## A target shear modulus among crystals that contain hafnium

Task: among 15 crystals that contain hafnium, find one whose shear modulus is 162 GPa, within 5 GPa. The shear modulus comes from r2SCAN calculations in the unnamed plane-wave code, done one at a time.

Previous calculations provide the volume per atom for all candidates:

```
candidate    structure  volume per atom (Å³)
HfZn2Ge         P4/mmm                16.067
La4Zr3HfO14       R-3m                14.332
Zr2HfTaN4        P-6m2                11.524
ZrHfS4           I-4m2                23.852
HfTiN2          P4/mmm                10.670
ZrHfTi2N4        I-4m2                10.765
ZrHf3N4          Pm-3m                11.703
HfGeO4         P-42_1m                10.905
ZrHfCN            P3m1                12.334
ZrHfN2          P4/mmm                11.820
HfCdO3             R3c                12.765
ZrHf3Si8            Cm                16.328
HfTiNi2Sn2      Pmn2_1                17.956
HfTiC2        I4_1/amd                11.378
HfZn2SiO6           R3                 9.952
```

For crystals that contain hafnium, earlier results show that the shear modulus is mostly lower where the volume per atom is larger. This helps in choosing which candidate to try. HfTiNi2Sn2 is calculated first. The result is 81 GPa. The result is below the target. A crystal with a smaller volume per atom is next, ZrHfN2 at 11.820 Å³, and it gives 162 GPa. The result meets the target value 162 GPa. This crystal is the one sought, found after two runs.